## Target volume per atom among crystals of space group Pm

Which of 12 crystals of space group Pm has a volume per atom of 15.46 Å³ within 0.70 Å³ is determined by SevenNet-0 calculations in SevenNet 0.13.0, one candidate at a time.

The candidates, with their known mean atomic mass:

\begin{tabular}{lr}
\hline
candidate & mean atomic mass (u) \\
\hline
HfTiNb2O8 & 45.01 \\
TaNbAsP & 94.94 \\
ZrTiTaNiSi4 & 61.38 \\
Si3Ge2SnN8 & 32.88 \\
SiGeSn2 & 84.53 \\
Mg2AlGaIn2O8 & 35.92 \\
LiNbBi2O6 & 61.38 \\
PdPt3SiGe3 & 117.20 \\
NiPtGe & 108.80 \\
Ni2PdPtGe4 & 88.68 \\
Ge3Sn2Pb3 & 134.61 \\
BaSr2PbHF7 & 54.48 \\
\hline
\end{tabular}

For crystals of space group Pm, earlier results show mean atomic masses and volumes per atom rising together in most cases, and the choice of candidates follows this.

1. First, TaNbAsP is calculated: 17.01 Å³.
2. The value is above the target. A candidate with a lower mean atomic mass, Ni2PdPtGe4 at 88.68 u, gives 15.11 Å³.

This lies within tolerance, so this crystal is the one sought.